### Adjusting the strain along [100] under uniaxial stress to set the density of HfO2 (Pca2_1)

In this section, the strain along [100] under uniaxial stress was sought at which the density of HfO2 (Pca2_1) reached 10.681 g/cm³ to within 0.004 g/cm³. The runs were made with PBEsol in Quantum ESPRESSO 7.5. No settings other than -0.5, 0, +0.5 and +1 % could be used for the runs.

At 0 %, the first calculation yielded 10.706 g/cm³.

So far the result had been too high. It is known that stretching a crystal usually lowers its density. The search therefore moved to +0.5 %, and this gave 10.680 g/cm³. Since the value was within the tolerance, the search concluded, having required two runs in all.